**Finding a crystal with a given effective hole mass among single layers**

The task is to find, among 11 single layers, a crystal with an effective hole mass of 1.4 mₑ. The tolerance is 0.1 mₑ. The calculations use GLLB-SC in GPAW 26.7.0, one candidate at a time. The geometries come from an earlier relaxation with PBE, a separate method. For each candidate, earlier calculations provide the minimum direct gap. The table collects these values.

| candidate | minimum direct gap (eV) |
|---|---|
| In6Se5S | 2.681 |
| GeSeS | 1.048 |
| SnSeS | 2.218 |
| YInSe2Cl2 | 4.186 |
| YInS2Cl2 | 5.019 |
| TeO2 | 4.404 |
| ZrHfS4 | 2.414 |
| Mg2SiSe6S | 2.509 |
| Ga2NCl | 3.398 |
| InI | 3.533 |
| HfSeS | 2.574 |

We use a rule from earlier results for single layers. In these crystals, the effective hole mass mostly rises with the minimum direct gap. So a larger minimum direct gap points to a larger effective hole mass.

The first candidate is Ga2NCl. Its effective hole mass comes out at 0.5 mₑ. This result is too low. A crystal with a larger minimum direct gap is tried next. That is TeO2, with a minimum direct gap of 4.404 eV. It gives 0.7 mₑ. The result is too low. The search moves to a larger minimum direct gap. The next candidate is YInS2Cl2, at 5.019 eV. It yields 1.3 mₑ. The result lies within the tolerance. So this is the crystal sought.